At which pressure does CsLiCoF4 (P4/mmm) reach a density of 4.5 g/cm³, within 0.1 g/cm³? Runs with r2SCAN in the unnamed code answer this. Runs are possible only at 0, 1.5, 3 and 4.5 GPa.

Starting at 3 GPa: 4.3 g/cm³. As pressure raises the density, a value that is too low calls for a step toward 4.5 GPa. That run gives 4.5 g/cm³. The target is met within tolerance after two runs. No further runs.